We search 11 crystals of three elements for a maximum atomic spin moment of 1.73 μB, within 0.10 μB, calculating one candidate at a time with PBE in Quantum ESPRESSO 7.5. Earlier calculations already give the mean nearest-neighbour distance of each candidate, so we list them here.

```
candidate	mean nearest-neighbour distance (Å)
NbCo2Ni (P4/mmm)	2.5066
V3AlO6 (R3)	1.7449
FeCoB (Ima2)	2.1315
MnCdTe2 (P-3m1)	2.9585
CoRu2Mo (P-6m2)	2.6133
MnCo4Ni3 (P-4m2)	2.4783
MnCuTe2 (R-3m)	2.8054
AlFe3B (Pm-3m)	2.0654
CaMn2Pb2 (I4/mmm)	2.9177
VMnO3 (R-3)	1.9171
Cr2CuO4 (spinel)	1.9866
```

We lean on a trend from earlier results. In crystals of three elements, the ones with a larger mean nearest-neighbour distance mostly show a larger maximum atomic spin moment, and that tells us where to look. We try NbCo2Ni first and find 1.40 μB. That is too low, so we pick a crystal with a larger mean nearest-neighbour distance: CoRu2Mo, at 2.6133 Å, which gives 1.56 μB. We take a linear estimate through the last two results: a mean nearest-neighbour distance of about 2.7267 Å. The best match left is MnCuTe2, at 2.8054 Å, which gives 3.98 μB. The target is 1.73 μB, and the results plus the guiding rule place the wanted mean nearest-neighbour distance somewhere between 2.6133 Å and 2.8054 Å. When we check the candidates we have not run yet, none of them has a mean nearest-neighbour distance in that band. The search therefore ends here, with CoRu2Mo closest at 1.56 μB.